The question here is which share of Sr replaced by Ca gives Sr2HgSn (I4/mmm) a lattice parameter c of 7.6516 Å, to within 0.0200 Å. Calculations with PBE, run in VASP, are used to answer it. The possible settings for a run are limited to 0, 25, 50, 75 and 100 %, so the answer has to be found among these values.

The first run, at 75 %, gives 7.7541 Å.

This is too high. One run does not show which way to move, so a second run is made at 100 %. It gives 7.6478 Å.

This value satisfies the tolerance, so the protocol stops at this point.

Interpolation between the calculated points suggests that 7.6516 Å is met exactly at about 99.1 %.